This section searches 11 crystals that contain scandium for a band gap of 0.5 eV, with a tolerance of 0.1 eV. The band gap is calculated for each candidate in turn, with LDA in VASP 6.6.1.

For each candidate, the volume per atom is already known from earlier calculations:

| candidate | volume per atom (Å³) |
|---|---|
| ScGaIn4N6 (P3m1) | 14.224 |
| ScNbCo2Bi2 (R3m) | 18.116 |
| Sc2AlIn2N5 (R3m) | 10.911 |
| Sc2CO (P-6m2) | 13.386 |
| ScInN2 (R-3m) | 11.594 |
| Sc2AlAg (Heusler) | 18.833 |
| ScGa2InO6 (P-3m1) | 10.981 |
| KScTi2O6 (Pmm2) | 11.860 |
| ScC (rock salt) | 12.171 |
| ScAl3N4 (Pm-3m) | 8.990 |
| YScGa10Ni2 (Pmmm) | 15.770 |

Among crystals that contain scandium, a larger volume per atom has mostly gone with a smaller band gap in earlier results, and the search uses this as a guide. For the first candidate, ScInN2, the result is 1.8 eV. The result is above the target. The next candidate, YScGa10Ni2, has a larger volume per atom of 15.770 Å³ and gives 0.0 eV. A linear estimate places the target at a volume per atom of about 14.610 Å³. The nearest candidate still available is ScGaIn4N6, with 14.224 Å³, and its result is 0.5 eV. With this result the target is met, and the search among the crystals is complete.